Which of 14 crystals that contain tellurium has a Debye temperature of 218.4 K, within 4.0 K? Candidates are calculated one by one with PET-OMAD-S in UPET. Volume per atom of the candidates, from earlier calculations:

```
candidate     structure  volume per atom (Å³)
ScNbGe2Te8           Cm                  27.6
BiSb3Te4S2           Cm                  29.5
CdCu2SnTe4         Aem2                  29.7
Ge6Te2Se3S           Pm                  22.9
Te2Se7               P1                  25.5
Cd2TeSe              Cm                  31.1
Zn2Cd3TeSeS3         P1                  24.6
BaAgTeF          P4/nmm                  24.0
In2CuAsTe2        I-4m2                  29.3
Pb6Te5Se           C2/m                  32.6
Li2Al2TeSe3          C2                  24.4
BeTe           wurtzite                  22.1
Mo6SbTe8            R-3                  24.2
Sr2TeS           P4/mmm                  31.6
```

Earlier results for crystals that contain tellurium show that a larger volume per atom mostly comes with a lower Debye temperature. This guides the choice of candidate. First candidate: In2CuAsTe2. Debye temperature: 200.1 K. This lies below the target. A crystal with a smaller volume per atom is tried next: ScNbGe2Te8, at 27.6 Å³. The result is 178.4 K. Against expectation, ScNbGe2Te8 lands further from the target. So volume per atom is not the only factor. Result too low. Next candidate Li2Al2TeSe3, volume per atom 24.4 Å³, smaller than before. Result 235.7 K. Linear estimate: volume per atom near 25.4 Å³. Te2Se7, at 25.5 Å³, is nearest among those left and gives 218.4 K. The result is close enough to 218.4 K, so this crystal is the one. Search finished.